Crystals that contain yttrium selected by band gap

Which of 8 crystals that contain yttrium has a band gap of 3.34 eV, to within 0.10 eV? The band gap is obtained candidate by candidate from PBEsol calculations in VASP 6.6.1. Already known for all candidates is the mean atomic mass, shown in the table below.

```
candidate	structure	mean atomic mass (u)
YAl8Cu4	I4/mmm	43.00
CaYCu3S4	P-43m	49.76
LiYAg2	P4/mmm	77.90
YScAlInO6	R3	37.17
YSc3Sb4	Pm-3m	88.85
YSc2GaN4	I-4m2	38.07
La5YO9	R3	61.83
ErYGaCd	F-43m	109.57
```

Earlier calculations on crystals that contain yttrium indicate that mean atomic mass and band gap mostly move in opposite directions: a higher mean atomic mass usually accompanies a smaller band gap. The candidates are chosen accordingly. YSc3Sb4 is taken first and gives 0.00 eV. The value lies below the target. The search therefore moves to YScAlInO6, with a lower mean atomic mass of 37.17 u, and obtains 3.39 eV. The result matches the target of 3.34 eV within the tolerance, so this is the crystal that was looked for.